I wanted to find which of 8 crystals of space group Imm2 has an effective electron mass of 0.456 mₑ, within 0.030 mₑ, calculating the effective electron mass for one candidate at a time with PBEsol in VASP. For each candidate, the minimum direct gap from earlier calculations is as follows.

```json
[
  {"candidate": "GaInCu2O4", "minimum direct gap (eV)": 0.613},
  {"candidate": "AlGa4In2N7", "minimum direct gap (eV)": 0.808},
  {"candidate": "Al3AsPN", "minimum direct gap (eV)": 0.420},
  {"candidate": "CaMgTi2O6", "minimum direct gap (eV)": 2.381},
  {"candidate": "ZrHfSiGeO8", "minimum direct gap (eV)": 1.441},
  {"candidate": "AlIn2P3", "minimum direct gap (eV)": 1.292},
  {"candidate": "TaNbAl2O8", "minimum direct gap (eV)": 2.262},
  {"candidate": "ScGaCu2O4", "minimum direct gap (eV)": 1.490}
]
```

To choose among the candidates, I rely on earlier results for crystals of space group Imm2, which show that those with a larger minimum direct gap mostly have a larger effective electron mass.

I started with AlGa4In2N7 and obtained 0.127 mₑ. To bring the value up, I picked ZrHfSiGeO8, with a larger minimum direct gap (1.441 eV), and got 0.428 mₑ. This is the crystal the search was meant to find, and no further candidates need checking.